**Searching crystals that contain silicon for a target elastic constant C13**

This protocol describes a search through 9 crystals that contain silicon for an elastic constant C13 of 58.0 GPa, within 3.0 GPa. The candidates are calculated one by one with the unnamed plane-wave code at the LDA level. We begin from values obtained in earlier calculations. The volume per atom of each candidate is shown below.

| candidate | structure | volume per atom (Å³) |
|---|---|---|
| TiCoNiSi6 | I4mm | 13.58 |
| Si2Pb3C | I-4m2 | 24.98 |
| MoSi2 | P6_222 | 13.01 |
| Si11C | R3 | 17.64 |
| MgSiN2 | R3m | 10.55 |
| Si2Sn3C | I-4m2 | 22.42 |
| Si2Ge3C | I-4m2 | 17.48 |
| MoSiC2 | P6_3mc | 11.28 |
| LaNbSiGeO8 | I-4m2 | 11.87 |

Among crystals that contain silicon, a larger volume per atom mostly goes with a lower elastic constant C13, as earlier results show. We use this to choose which candidate to calculate.

Run 1: TiCoNiSi6, which gives 134.6 GPa. Too high. The next candidate should have a larger volume per atom, so we take Si2Sn3C, whose volume per atom is 22.42 Å³. Result: 57.5 GPa. That meets the target of 58.0 GPa, so the search stops with this crystal.